Which of the crystals of space group Pmm2 has the wanted Young's modulus?

We search 13 crystals of space group Pmm2 for a Young's modulus of 24 GPa, within 6 GPa, calculating one candidate at a time with MACE-MPA-0+D3(BJ) in MACE 0.3.16. The next table collects the volume per atom for each candidate, as found in earlier calculations.

| candidate | volume per atom (Å³) |
|---|---|
| Al3In3Sb5As | 30.53 |
| KLaHf2O6 | 13.87 |
| ZnSn3O4 | 17.98 |
| Al2In2Bi3P | 31.11 |
| SrZr2PbO6 | 14.77 |
| Ca2ScNbO6 | 13.51 |
| Ti2BrN2Cl | 17.34 |
| Cd8Te6SeS | 32.81 |
| Li2TaNbO6 | 12.71 |
| Al2In2Sb3P | 29.02 |
| MgZnI2Br2 | 33.03 |
| KLaZr2O6 | 14.47 |
| Al2In2As3P | 24.75 |

Earlier results for crystals of space group Pmm2 show that those with a larger volume per atom mostly have a lower Young's modulus. We use this to guide the choice. For Ca2ScNbO6, our first candidate, the Young's modulus is 125 GPa. The value is too high. Next comes Al2In2Sb3P, whose volume per atom of 29.02 Å³ is larger, and it gives 58 GPa. We need a lower value, so we choose MgZnI2Br2, with a larger volume per atom of 33.03 Å³. Its result is 21 GPa. So this is the crystal we want. The search takes three runs in total.